**Solving for the biaxial strain in the (0001) plane at which ZnGeO3 (R-3) reaches a target minimum optical phonon frequency**

The biaxial strain in the (0001) plane is varied for ZnGeO3 (R-3). The aim is a minimum optical phonon frequency of 132.79 cm⁻¹, with a tolerance of 0.80 cm⁻¹. The unnamed code computes each run with r2SCAN. Only the following settings can be computed: -2.4, -1.2, 0, +1.2 and +2.4 %.

We start at +2.4 %. The result is 125.05 cm⁻¹. An extreme setting was tried first. The value there is too low. Only one direction is left open. Setting 0 % is run next. It yields 132.42 cm⁻¹. This is close enough. The search is complete after two runs.